What we want is the strain along [11-20] under uniaxial stress at which NbWSe2S2 (P-6m2) has a density of 7.15 g/cm³, give or take 0.01 g/cm³. To find it, we run PBE+D3(BJ) calculations in GPAW. Our options for the calculation are -1.5, 0, +1.5 and +3 %. Any answer has to be one of these.

The first run, at 0 %, gives 7.21 g/cm³.

With the value too high, and given that stretching a crystal usually lowers its density, the next setting to try is +1.5 %. It gives 7.15 g/cm³. Here the result is inside the tolerance, and the search is done after two runs.